## Locating a prescribed effective electron mass among crystals with the zinc-blende structure

Of 10 crystals with the zinc-blende structure, one with an effective electron mass of 0.12 mₑ, within 0.01 mₑ, is sought. Each candidate is calculated in turn with PBEsol in FLEUR. The table lists the band gap of each candidate as obtained in earlier calculations.

```
candidate	band gap (eV)
SiC	1.24
GaP	1.46
BN	4.29
BeSe	2.47
SiGe	0.48
AlAs	1.35
ZnS	2.09
ZnO	0.61
CdS	1.00
CdSe	0.47
```

The choice is guided by earlier results for crystals with the zinc-blende structure, in which those with a larger band gap mostly also have a larger effective electron mass.

1. First, BN. Result: 0.38 mₑ.
2. Too high. Next candidate, smaller in band gap: GaP (1.46 eV), with 0.32 mₑ.
3. Above the target, so the choice moves to a smaller band gap. CdSe (0.47 eV) gives 0.05 mₑ.
4. The linear estimate for the band gap is about 0.73 eV, and of the remaining candidates ZnO comes nearest, with 0.61 eV. It gives 0.12 mₑ.

This meets the target of 0.12 mₑ, so the search ends with this crystal.